Al4Ga2As3N3 (P3m1), uniaxial stress. Want −1.869 GPa, within 0.200 GPa. Will scan strain along [1-100] under uniaxial stress. PBEsol calculations in VASP 6.6.1. The available settings are -1.6, -0.8, +0.8 and +1.6 %. Nothing in between can be run.

Run 1, at −0.8 %, gives −0.863 GPa. The result is too high. From physics, more stretching needs more tensile stress. So the search goes to −1.6 %. It gives −1.821 GPa. Close enough to −1.869 GPa. Search done after two runs.